# Crystal selection by formation energy among crystals of space group C2

Among 12 crystals of space group C2, a crystal with a formation energy of -2.750 eV/atom (tolerance 0.100 eV/atom) is sought. Each candidate is calculated separately with PBEsol in VASP.

Each candidate is listed with its mean atomic mass, which does not need to be calculated.

```
candidate      mean atomic mass (u)
CsRbLa2Si8                       60
NiSi                             43
Li4ZrTiO6                        22
Sc2Al2GaInN6                     34
MgGa2Se2S2                       55
Ti2GeO6                          29
AgAsO2                           54
Ga2CuAgTe2Se2                    91
ZrHfSi2Ge2                       79
Cd2Pb2Sb3P                      129
W2MoSi3Ge3                       85
PdPtAs4                         100
```

In earlier results for crystals of space group C2, crystals with a higher mean atomic mass mostly also had a higher formation energy, and this is used to direct the search. Starting with Ga2CuAgTe2Se2, the calculation yields a formation energy of -0.311 eV/atom. The value is too high. Li4ZrTiO6, with its lower mean atomic mass of 22 u, is calculated next and yields -2.781 eV/atom. With -2.781 eV/atom, Li4ZrTiO6 fulfils the condition, and the search ends after two runs.